The aim is to find the pressure at which CdCuS2 (P-4m2) has a volume per atom of 21.0 Å³, to within 0.1 Å³. Calculations use PBE in GPAW 26.7.0. The available runs cover 0, 2, 4 and 6 GPa and no other settings.

The search begins at 4 GPa, which gives 20.5 Å³.

Setting 2 GPa is tried next and gives 21.0 Å³. The choice follows from the last result being too low, since pressure lowers the volume per atom. With this, the target is met and the search is complete.